This example asks at which thickness of a film with (001) faces the surface energy of SiO2 (rutile) equals 2.960 J/m², to within 0.007 J/m². We answer it by calculations in SevenNet with SevenNet-l3i5+D3(BJ). Calculations are available only at the following settings: 4, 6.7, 9.4 and 12.1 Å.

The search begins at 6.7 Å, where the result is 2.992 J/m². This lies above the target. To learn which way the value moves, we add a run at 9.4 Å, and it gives 2.973 J/m². The change was in the right direction but not large enough. So we move further, to 12.1 Å, which gives 2.956 J/m². With this, the target of 2.960 J/m² is met within the tolerance, and the search is complete.